### Search for the pressure at which Bi2O3 (P-3m1) reaches a set lattice parameter a

Using VASP 6.6.1 with PBE, I determine at which pressure the lattice parameter a of Bi2O3 (P-3m1) is 3.8854 Å, to within 0.0020 Å. My calculations are restricted to the settings 0, 1.5, 3 and 4.5 GPa, so I cannot evaluate any value in between.

I begin with a run at 1.5 GPa and obtain 3.8750 Å. The last run left the value too low. Given that pressure usually shortens the lattice parameters, the next setting should be 0 GPa. With it I get 3.8866 Å. This is close enough to 3.8854 Å, so no further run is needed. Interpolating the results, exactly 3.8854 Å corresponds to about 0.16 GPa.